Let us find the thickness of a film with (100) faces at which In2SeS2 (C2) reaches a minimum direct gap of 0.959 eV, to within 0.003 eV. We try settings one at a time, calculating each with VASP 6.6.1 at the PBE level. For this exercise, a calculation can be done at 4.9, 9.9, 14.8 and 19.8 Å, but not in between or beyond these values.

Our first try is at 19.8 Å, and it comes out at 0.430 eV. We began at one end of the range and got a value below the target. The search can only continue in one direction now. Trying 9.9 Å gives 0.951 eV. The direction was right, so we continue further, to 4.9 Å. The result is 0.959 eV. That is within the tolerance of the target, so no further runs are needed.

Here is the complete list of runs, in the order in which they were done.

| thickness (Å) | minimum direct gap (eV) |
|---|---|
| 19.8 | 0.430 |
| 9.9 | 0.951 |
| 4.9 | 0.959 |